**Finding the share of O replaced by N that gives SiO2 (rutile) the lattice parameter c I want**

The aim is to locate the share of O replaced by N for which the lattice parameter c of SiO2 (rutile) comes to 2.7003 Å within 0.0020 Å, using PET-OMat-S in UPET. Runs are only possible at 0, 6.25, 12.5 and 25 %, so the answer has to come from one of those settings.

The first run, at 25 %, gives 2.7326 Å. The first run used the setting at the very end of the range, and its result was too high, so the search continued with the settings on the only side left, beginning with 12.5 %. It gave 2.7138 Å. From a straight line through the last two runs, the target should be met at around 3.5 %. The closest setting is 6.25 %, and it gives 2.7005 Å. The result is within the tolerance, which ends the search after three runs.

Here is the full list of runs, in the same order as I went through them above.

| share replaced (%) | c (Å) |
|---|---|
| 25 | 2.7326 |
| 12.5 | 2.7138 |
| 6.25 | 2.7005 |